Task: tune the biaxial strain in the (0001) plane until Al3GaO6 (R3) has a mean nearest-neighbour distance of 1.876 Å, within 0.002 Å. All runs are MACE-MPA-0 in MACE 0.3.16. The available settings are limited to -1.5, -0.75, 0, +0.75 and +1.5 %, and the answer must be sought among these.

The first run, at 0 %, gives 1.884 Å.
-0.75 % is the next setting to try, since the current value is too high and stretching a crystal usually moves its atoms apart. It comes out at 1.876 Å.
Close enough to 1.876 Å, so we're done.